The workflow calculates the shear modulus of 15 crystals of space group C2/m that contain tin, one at a time. It stops when a result lies within 3 GPa of 15 GPa. The calculations use SevenNet-l3i5 in SevenNet. For each candidate, the mean nearest-neighbour distance is already known from earlier calculations. The table shows these values.

| candidate | mean nearest-neighbour distance (Å) |
|---|---|
| Zn2CdSnO4 | 2.169 |
| NiCuPd2Sn4 | 2.614 |
| Sn5SeS4 | 2.920 |
| CoRu5Sn6 | 2.670 |
| HfTiSn2O8 | 2.025 |
| MgAl4SnO8 | 1.905 |
| Ca2SnTeO6 | 2.154 |
| Sr2NbSnO6 | 2.163 |
| Lu2Sn2O7 | 2.009 |
| MgZn2SnO4 | 2.137 |
| HfSnO4 | 2.064 |
| HfRuSn2O6 | 2.116 |
| CdSnO3 | 2.080 |
| Si6GeSnO16 | 1.799 |
| Zn2CuSnO4 | 1.958 |

Among crystals of space group C2/m that contain tin, a larger mean nearest-neighbour distance mostly goes with a lower shear modulus. The search uses this to choose the next candidate.

Lu2Sn2O7 is calculated first. It gives 36 GPa. The target is lower than this result. The next choice is Sr2NbSnO6, whose mean nearest-neighbour distance is larger, at 2.163 Å. It gives 54 GPa. The rule of thumb fails for Sr2NbSnO6, whose result moved away from the target. This shows that the mean nearest-neighbour distance does not explain everything. The search proceeds. Since the value is too high, the next crystal needs a larger mean nearest-neighbour distance. NiCuPd2Sn4 has a mean nearest-neighbour distance of 2.614 Å. Its calculated value is 16 GPa. This is the crystal the search was looking for. It was found after three runs.